**Picking a crystal by its minimum direct gap: a look at crystals with the half-Heusler structure**

Among 12 crystals with the half-Heusler structure, we calculate the minimum direct gap of one candidate at a time with G0W0@PBE in VASP 6.6.1, looking for one within 0.100 eV of 1.506 eV. The crystal structures were relaxed beforehand with PBE, a different method from the one used for these values. The table below gives the mean atomic mass, which is known for all candidates:

| candidate | mean atomic mass (u) |
|---|---|
| TiPtSn | 120.55 |
| NaLiO | 15.31 |
| ZrPdSn | 105.45 |
| ZrPtSi | 104.80 |
| NbRuSb | 105.25 |
| LaOF | 57.97 |
| TiCoSb | 76.19 |
| HfPtGe | 148.73 |
| ZrPtSn | 135.00 |
| TiNiSi | 44.88 |
| TiPtGe | 105.19 |
| TaRuSb | 134.59 |

Past results for crystals with the half-Heusler structure point the way, since a higher mean atomic mass in these crystals has mostly come with a smaller minimum direct gap.

The search begins with ZrPtSi, giving 2.423 eV.

The result is above the target, so we turn to a crystal with a higher mean atomic mass, namely TiPtSn (120.55 u), which gives 1.780 eV.

A straight line through the last two results puts the target at a mean atomic mass of about 127.26 u. Of the crystals left, TaRuSb comes closest, at 134.59 u, and it gives 1.912 eV.

With TaRuSb, the value moved away from the target rather than toward it. The mean atomic mass is a guide, not the whole answer, so we carry on. To bring the value down, HfPtGe is chosen (mean atomic mass 148.73 u, higher). Result: 1.433 eV.

So this is the crystal we set out to find, and it took four runs to get there.